Aim: a crystal among 13 crystals that contain tin with an effective electron mass of 0.483 mₑ, within 0.009 mₑ. Method: r2SCAN in VASP, one candidate at a time. I took the crystal structures from a previous relaxation with LDA.

For each candidate the band gap is available from earlier calculations and is listed here.

| candidate | structure | band gap (eV) |
|---|---|---|
| K2SnCl6 | Fm-3m | 2.81 |
| HfGeSn2O8 | Cmm2 | 2.76 |
| ZrHf2Si2SnO12 | C2 | 4.49 |
| MgZnSn2O6 | R3 | 2.87 |
| BaZrSnPbO6 | Pmm2 | 3.86 |
| SrSnS2 | P2_1/c | 1.31 |
| ZrGe2SnO6 | P4/mmm | 1.96 |
| BaCaSn2O6 | P4/mmm | 2.51 |
| Ca2ZrSnO6 | P4/mmm | 4.55 |
| Ge2SnO6 | C222 | 3.38 |
| ZrSnPb2O6 | P4mm | 2.82 |
| Ge5SnN8 | I-4 | 2.08 |
| ZrSnPb2O6 | R3m | 3.50 |

For crystals that contain tin, earlier results show the band gap and the effective electron mass mostly rising together: a larger band gap, a larger effective electron mass. I choose the candidates with this in mind.

1. For the first candidate, K2SnCl6, the result is 0.405 mₑ.
2. Since the result falls short of the target, I choose ZrSnPb2O6 (R3m), with a larger band gap of 3.50 eV. It yields 0.351 mₑ.
3. The result for ZrSnPb2O6 (R3m) moved away from the target, against the rule of thumb. The band gap is clearly not all that counts. I continue the search. With the result below the target, I go to a larger band gap and calculate ZrHf2Si2SnO12 (4.49 eV). It gives 0.861 mₑ.
4. Linear estimate from the last two results: the target at a band gap near 3.76 eV. The closest remaining candidate is BaZrSnPbO6, with 3.86 eV, and it yields 0.478 mₑ.

This crystal is the one I was looking for, so the search ends here.